Calculations with SevenNet-l3i5 in SevenNet 0.13.0 are used to find the share of As replaced by P for which GaAlAs2 (P-4m2) attains a Debye temperature of 394.5 K, to within 6.0 K. The settings considered here are restricted to 0, 25, 50, 75 and 100 %.

An initial run is made at 50 % and results in 358.9 K. As the value lies below the target and one run alone does not indicate the trend, 100 % is tried next, giving 431.7 K. A linear estimate from the last two runs places the target near 74 %. The closest setting available is 75 %, and it yields 392.2 K. The result is therefore sufficiently close to the target of 394.5 K, and no further runs were needed.